# Which of the crystals of space group Pmmm that contain carbon reaches the wanted density of states near the Fermi level

This section follows a search through 11 crystals of space group Pmmm that contain carbon for a density of states near the Fermi level of 0.26 states/eV per atom, with a tolerance of 0.01 states/eV per atom, where each candidate was calculated in turn with PBEsol in GPAW. Previous calculations supply the volume per atom for all candidates, listed in the table that follows.

```
candidate  volume per atom (Å³)
Ta3MoC4                   10.78
Lu2CoRhC2                 14.43
TiTa2VC4                  10.27
TiVC2                      9.68
HfTa3C4                   11.26
Na6TeC                    31.44
Nb4P3C                    14.75
TiTa3C4                   10.74
ZrTa3C4                   11.33
Na6SeC                    28.02
Na6CS                     26.27
```

Among crystals of space group Pmmm that contain carbon, a larger volume per atom has mostly gone along with a lower density of states near the Fermi level in earlier results, which served as a guide in this search.

The first candidate is Na6CS, whose density of states near the Fermi level comes out as 0.30 states/eV per atom. Since the result lies above the target, the next candidate has a larger volume per atom. It is Na6SeC, at 28.02 Å³, and it gives 0.30 states/eV per atom. The value is too high, which points to a crystal with a larger volume per atom, and Na6TeC, whose volume per atom is 31.44 Å³, yields 0.26 states/eV per atom. This is the crystal the search was looking for, so no further candidates were examined.